**Finding the pressure that gives HfSnO4 (I4_1/a) the wanted volume per atom**

At which pressure does the volume per atom of HfSnO4 (I4_1/a) reach 10.93 Å³, within 0.03 Å³? We answer this with calculations using MS2 in VASP. One practical point before we go on: calculations can be done only at 0, 4, 8 and 12 GPa.

For a start, we try 0 GPa, which gives 11.14 Å³. Our result is too high, so we need to move the setting. We know that pressure lowers the volume per atom. That points us to 4 GPa, which gives 10.93 Å³. The run at 4 GPa gives 10.93 Å³, which meets the target. We can stop here, after two runs.